The task is to find which of 10 films that contain fluorine has an electron affinity of 2.7 eV, within 0.2 eV. The electron affinity is calculated for one candidate at a time, with r2SCAN in VASP.

Each candidate already has a calculated band gap. The values are as follows.

```json
[
  {"candidate": "MgF2(101)", "crystal structure": "rutile", "film": "10.3 Å", "band gap (eV)": 7.05},
  {"candidate": "LiCoF4(010)", "crystal structure": "P2_1/c", "film": "4.8 Å", "band gap (eV)": 1.13},
  {"candidate": "K2NaAlF6(110)", "crystal structure": "Fm-3m", "film": "11.5 Å", "band gap (eV)": 6.43},
  {"candidate": "PdF2(001)", "crystal structure": "rutile", "film": "3.5 Å", "band gap (eV)": 0.23},
  {"candidate": "BaCdAsF(100)", "crystal structure": "P4/nmm", "film": "4.4 Å", "band gap (eV)": 1.09},
  {"candidate": "CaF2(010)", "crystal structure": "Pmc2_1", "film": "8.3 Å", "band gap (eV)": 6.38},
  {"candidate": "Cs2PtH3F3(110)", "crystal structure": "Fmm2", "film": "12.4 Å", "band gap (eV)": 2.90},
  {"candidate": "NaMoF6(001)", "crystal structure": "Fm-3m", "film": "8.3 Å", "band gap (eV)": 0.55},
  {"candidate": "KHF2(100)", "crystal structure": "I4/mcm", "film": "11.2 Å", "band gap (eV)": 7.81},
  {"candidate": "CaClF(11-20)", "crystal structure": "P6_3/mmc", "film": "9.8 Å", "band gap (eV)": 5.75}
]
```

Among films that contain fluorine, a larger band gap mostly goes with a smaller electron affinity. Earlier results show this. The choice of candidate follows from it.

The opening candidate is CaClF(11-20), with a result of 1.0 eV. Too low. The next pick is Cs2PtH3F3(110), whose band gap is smaller, at 2.90 eV. The result is 2.8 eV. This crystal is the one sought. The search ends.